## Pressure required for a given density in HfNbN2 (P-6m2)

Task: find the pressure at which HfNbN2 (P-6m2) has a density of 11.96 g/cm³ (tolerance 0.03 g/cm³). Calculations are run with PBEsol in VASP. The available settings are limited to 0, 5, 10 and 15 GPa.

The first run is made at 0 GPa. Result: 11.45 g/cm³. Because pressure raises the density, and the value obtained so far is too low, the search was moved to 5 GPa. This run gave 11.63 g/cm³. By a straight line through the two latest results, the target lies at about 14.2 GPa. The run at 15 GPa, nearest to it, gives 11.97 g/cm³. Result accepted: 15 GPa gives 11.97 g/cm³, after three runs in all.